I wanted to find the strain along [100] under uniaxial stress at which the density of MnFe5Ge2Sn2 (Cm) reaches 7.904 g/cm³, within 0.006 g/cm³, using PBE calculations in the unnamed code. My runs are restricted to a fixed set of settings, namely 0, +1, +2 and +3 %.

The first run, at 0 %, gave 7.978 g/cm³. The value so far is too high. Since stretching a crystal usually lowers its density, I moved to +2 %, which gave 7.903 g/cm³. The result lies within the tolerance of the target, so no further runs are needed.